Calculations with HSE06 in VASP are run on 10 crystals of space group Fm-3m in turn. The aim is an effective electron mass of 0.37 mₑ. The tolerance is 0.02 mₑ. For each candidate, the minimum direct gap is already known from earlier calculations. The table shows these values.

| candidate | minimum direct gap (eV) |
|---|---|
| NbAlPb2O6 | 3.76 |
| Ba2TiPbO6 | 3.13 |
| Ba2TaAlO6 | 5.19 |
| ScTaSn2O6 | 2.77 |
| Ba2BiPO6 | 4.53 |
| ScTaPb2O6 | 3.67 |
| Ba2BiAsO6 | 3.96 |
| Cs2AgBiCl6 | 3.93 |
| Ba2TaAsO6 | 3.34 |
| Ca2ScTaO6 | 4.76 |

Earlier results cover crystals of space group Fm-3m. They show that a larger minimum direct gap mostly comes with a larger effective electron mass. The workflow uses this to pick candidates. The search begins with Ba2TaAlO6, which gives an effective electron mass of 0.84 mₑ. The result lies above the target. The search moves to a smaller minimum direct gap. The next candidate is Ba2TiPbO6, with 3.13 eV. It yields 0.37 mₑ. This crystal meets the tolerance. The search among candidates is complete.